Which of 10 films with (11-20) faces that contain sulfur has a minimum direct gap of 2.750 eV, within 0.090 eV? Candidates are calculated one after another with LDA, run in VASP 6.6.1. Known mean nearest-neighbour distance of the candidates, from previous calculations:

\begin{tabular}{lrrr}
\hline
candidate & crystal structure & film & mean nearest-neighbour distance (Å) \\
\hline
MgSnSeS(11-20) & R3m & 5.9 Å & 2.5409 \\
Zn4SeS3(11-20) & P3m1 & 5.7 Å & 2.2609 \\
CdHgTeS(11-20) & P3m1 & 8.7 Å & 2.5372 \\
MgHgS2(11-20) & R3m & 6.1 Å & 2.3984 \\
ZnS(11-20) & R3m & 3.7 Å & 2.2163 \\
PbS(11-20) & NiAs type & 12.2 Å & 2.7830 \\
Cd2TeS(11-20) & P3m1 & 8.6 Å & 2.5313 \\
MgZn4S5(11-20) & R3m & 5.7 Å & 2.2594 \\
Zr2HfS6(11-20) & P-3m1 & 9.3 Å & 2.4683 \\
Pb2SeS(11-20) & R3m & 4.2 Å & 2.7074 \\
\hline
\end{tabular}

Among films with (11-20) faces that contain sulfur, a larger mean nearest-neighbour distance has mostly gone with a smaller minimum direct gap in earlier results. The choice is guided by this.

A first calculation, for CdHgTeS(11-20), gives 1.022 eV. Since the last value falls short of the target, a candidate with a smaller mean nearest-neighbour distance is chosen. ZnS(11-20) (2.2163 Å) gives 3.000 eV. A linear estimate from the last two results places the target near a mean nearest-neighbour distance of 2.2569 Å. The closest remaining candidate, MgZn4S5(11-20) at 2.2594 Å, gives 2.509 eV. Between 2.2163 Å and 2.2594 Å is where the mean nearest-neighbour distance of the wanted crystal is expected to lie, according to the results obtained and the rule followed. No untried candidate is found there, so the search is ended without a match. Of the crystals computed, MgZn4S5(11-20) came closest, at 2.509 eV. In total, three runs were made.